For AlNi (CsCl type), which share of Ni replaced by Cr gives a lattice parameter a of 2.900 Å? Within 0.001 Å is close enough. Calculations with PET-OMat-S in UPET 0.3.1 will tell. Calculations can be run at 0, 6.25, 12.5 and 25 %, and at no other setting.

To begin, we take 25 %. This yields 2.910 Å. The first setting was the outermost one available. Its value was too high. So the remaining choices all lie on one side. We try 6.25 % next and obtain 2.895 Å. A straight line through the last two runs reaches the target at about 12.5 %. The nearest setting available is 12.5 %. It gives 2.900 Å. The target is met, so the search finishes.

The runs above are summarised in the table that follows, in the order in which they were made.

| share replaced (%) | a (Å) |
|---|---|
| 25 | 2.910 |
| 6.25 | 2.895 |
| 12.5 | 2.900 |